This workflow looks for the strain along [111] under uniaxial stress that brings the volume per atom of MgSe (rock salt) to 20.55 Å³, allowing a deviation of 0.02 Å³, and answers the question with PET-OMat-S calculations in UPET 0.3.1. Runs are possible only at the following settings: -3, -2, -1 and 0 %.

The initial run is made at 0 % and returns 20.87 Å³. It is known that stretching a crystal usually gives it more volume. With the value so far too high, the workflow continues on the side this indicates and calculates -2 %, which yields 20.65 Å³. A linear estimate based on the last two runs gives about -2.9 %, and the run at the nearest available setting, -3 %, results in 20.54 Å³. With this, the target of 20.55 Å³ is met within the tolerance, and no further runs are needed.